We want to find the share of Pt replaced by Pd at which La3Pt2 (R-3) has a density of 9.2 g/cm³, with a tolerance of 0.1 g/cm³. To do this, we run r2SCAN calculations in VASP at several settings. The available settings are 0, 33.3, 66.7, 83.3 and 100 %. Any answer therefore has to be one of these values.

At 83.3 %, the starting point, the calculation yields 7.8 g/cm³.

This is too low, and a single run does not tell us which way to go. So we make a second run, at 100 %, which gives 7.4 g/cm³.

A straight line through the last two runs reaches the target at about 25 %. The nearest available setting is 33.3 %, which gives 8.9 g/cm³.

We moved in the right direction but stopped short of the target. Going on to 0 % gives 9.6 g/cm³.

The search ends without a setting that meets the target. The target of 9.2 g/cm³ lies between the results for 0 % and 33.3 %, which are neighbouring settings, but neither result is within the tolerance. The closer of the two is 33.3 %, with 8.9 g/cm³. A straight line between the two results reaches the target at about 19 %.

Here are the same runs again as a table, in the order in which they were made.

| share replaced (%) | density (g/cm³) |
|---|---|
| 83.3 | 7.8 |
| 100 | 7.4 |
| 33.3 | 8.9 |
| 0 | 9.6 |